The task is to find the strain along [010] under uniaxial stress that gives Nb3WO8 (C2/m) a transverse strain of -0.23 %, to within 0.04 %. The transverse strain is calculated with PBEsol in VASP 6.6.1. Calculations can be run only at the settings -1.5, -0.75, +0.75 and +1.5 %.

The search starts at -0.75 %, where the value is 0.21 %. The current value is too high. Since a crystal that is stretched in one direction usually shrinks across it, the setting should move accordingly. The next run uses +1.5 %. Its value is -0.44 %. The last two runs define a straight line. It meets the target at roughly +0.77 %, so the next run is at +0.75 %. The value is -0.22 %. The result falls within the tolerance around the target. The search is complete after three runs.